I looked for the biaxial strain in the (0001) plane at which MoS2 (P6_3/mmc) has a maximum zone-centre phonon frequency without LO shift of 460.5 cm⁻¹, within 0.7 cm⁻¹. The runs used PBE+D3(BJ) in GPAW. We can only run it at -1, 0, +1 and +2 %.

I began with a run at 0 %. It came out at 470.4 cm⁻¹. That is too high. One run doesn't tell which way to go, so I ran a second one at +1 %. It gave 465.9 cm⁻¹.

From the last two runs, a linear estimate gives roughly +2.2 %. So I ran +2 %, the nearest setting. That gave 460.9 cm⁻¹. This lies within the tolerance of the target. The search took three runs.